Calculations with vdW-DF2 in SIESTA 5.4.2 are used to find the biaxial strain in the (001) plane at which the volume per atom of VAsO5 (P-1) is 16.04 Å³, within 0.04 Å³. The available runs are restricted to 0, +1, +2 and +3 %, and no intermediate settings can be computed.

Starting at 0 %, the calculation returns 15.75 Å³. The current value is too low. It is known that stretching a crystal usually gives it more volume. The search therefore moves to +1 %, which yields 16.03 Å³. This value meets the target of 16.04 Å³ within the tolerance, and no further run is needed.